**Which of the crystals that contain antimony has the wanted band gap?**

Among 9 crystals that contain antimony, we want one whose band gap is 0.306 eV, within 0.060 eV. The band gap comes from HSE06 calculations in the unnamed code, one crystal at a time. The crystal structures were relaxed beforehand with another method, PBEsol. The table below lists the known mean atomic mass of each candidate.

| candidate | mean atomic mass (u) |
|---|---|
| Al2In3SbP4 (Cm) | 64.4 |
| Cd2Ge2Sb3P (C2) | 95.8 |
| CsWSbO6 (Imma) | 59.4 |
| Na3Sb (P6_3/mmc) | 47.7 |
| SrSiSb (R3) | 79.2 |
| Al2Ga3InSb6 (P31m) | 92.4 |
| Cd2Si2Sb3P (C2) | 84.7 |
| In4SbAsP2 (R3m) | 89.7 |
| Cd2Sn2Sb3P (C2) | 107.3 |

This rule holds for crystals that contain antimony in earlier results: if the mean atomic mass is higher, the band gap is mostly smaller. It guides the search.

Candidate 1 is CsWSbO6. We get a band gap of 4.268 eV.

The result is too high. Next comes a crystal with a higher mean atomic mass. We take Cd2Sn2Sb3P (107.3 u) and get 0.343 eV.

This matches the target of 0.306 eV. The search ends here.